The question addressed here is what biaxial strain in the (0001) plane gives Si3Sn2C (P3m1) a mean nearest-neighbour distance of 2.236 Å, allowing a deviation of 0.001 Å. It is answered by calculations with PET-OMat-S in UPET. Runs can be carried out at 0, +1.5, +3 and +4.5 % and at no other settings.

The first run, at 0 %, gives 2.228 Å. So far the value is too low. It is known that stretching a crystal usually moves its atoms apart. The search therefore continues with +1.5 %, and the result is 2.236 Å. The result is within the tolerance, so no further runs are needed. The search required two runs in total.